We have 12 crystals of three elements and want one whose band gap is 1.0 eV, give or take 0.2 eV. We calculate the band gap for one candidate after another with PBEsol+D3 in PySCF 2.15.1. Before these calculations, we relax the crystal structures with a different method, PBEsol. We already know the mean atomic mass of every candidate, so we list it here:

| candidate | mean atomic mass (u) |
|---|---|
| KSbS2 (C2/c) | 56.24 |
| AlIn3P4 (P-4m2) | 61.92 |
| Hg3Te2Se (I-4m2) | 155.99 |
| Al8Sb7As (Fmm2) | 71.44 |
| K3Br2Cl (P-6m2) | 52.09 |
| HgCdSe2 (R3m) | 117.74 |
| BaSeS3 (P2_1/m) | 62.50 |
| CsRb3Cl4 (Pm-3m) | 66.39 |
| ZnCd3Se4 (P-43m) | 89.81 |
| Si2N2O (Cmc2_1) | 20.04 |
| AlSbP2 (P3m1) | 52.67 |
| Zn2SeS (P-4m2) | 60.45 |

If we look at earlier results for crystals of three elements, a higher mean atomic mass mostly comes with a smaller band gap. We choose the next candidate with that in mind. First up is Zn2SeS. It comes out at 1.5 eV. That is too high, so we pick a crystal with a higher mean atomic mass: CsRb3Cl4, at 66.39 u, which gives 4.6 eV. The rule of thumb fails for CsRb3Cl4, whose result moves away from the target. We note that mean atomic mass isn't all that counts and keep going. Since we're above the target, we try HgCdSe2, with its higher mean atomic mass of 117.74 u. It gives 0.0 eV. That lands too low. We choose ZnCd3Se4, which has a lower mean atomic mass of 89.81 u, and get 0.6 eV. The linear estimate from our last two results points to a mean atomic mass of about 71.19 u. We take Al8Sb7As, nearest at 71.44 u, and get 1.0 eV. This crystal meets 1.0 eV, and we need to look no further.